The question is which strain along [001] under uniaxial stress gives BaTiSnPbO6 (F-43m) a band gap of 2.652 eV, with a tolerance of 0.010 eV. PBE calculations in CP2K 2026.2 settle it. The available settings are -2.4, -1.2, 0, +1.2 and +2.4 %. No other setting can be run.

A first run at 0 % yields 2.590 eV. That is too low, and one run does not show which way to go, so a second run follows at -1.2 %. It gives 2.623 eV. By a straight line through the last two runs, the target lies at about -2.3 %. Taking the nearest setting, -2.4 %, the result is 2.658 eV. Since the result is within the tolerance, the search ends.